# Which of the crystals that contain cobalt has the desired density

Among 8 crystals that contain cobalt, the task is to identify a crystal whose density equals 7.512 g/cm³ within 0.100 g/cm³. Each candidate in turn is calculated with PBEsol in the unnamed plane-wave code. Each candidate's mean atomic mass is known from the outset and is listed below.

| candidate | mean atomic mass (u) |
|---|---|
| Co6Cu (R-3m) | 59.59 |
| CoCu2 (I4/mmm) | 62.01 |
| Fe2Co3Ni2Pt (Pmmm) | 75.12 |
| CoCu4Ru (P4/mmm) | 69.03 |
| Co5Pd (P-3m1) | 66.85 |
| Co2NiSi6 (I4/mmm) | 38.34 |
| MnCoPt6 (P4mm) | 160.54 |
| Co2Ni2Pd (R-3m) | 68.33 |

Earlier results suggest a useful rule for crystals that contain cobalt: where the mean atomic mass is higher, the density is mostly higher as well. The search followed this rule in choosing candidates.

The first calculation is made for Co5Pd and gives 9.895 g/cm³.

As this is above the target, the next candidate is Co2NiSi6, whose mean atomic mass of 38.34 u is lower. Its calculation yields 5.058 g/cm³.

The last two results define a straight line that reaches the target at a mean atomic mass of about 52.80 u. Of the candidates not yet calculated, Co6Cu (59.59 u) is closest, and its result is 9.394 g/cm³.

After three runs, the search stops here. The mean atomic mass of the wanted crystal should lie between 38.34 u and 59.59 u, as follows from the results gathered so far and from the rule used to guide the search. No untried candidate has a mean atomic mass in this range, and the nearest value found was 9.394 g/cm³ for Co6Cu.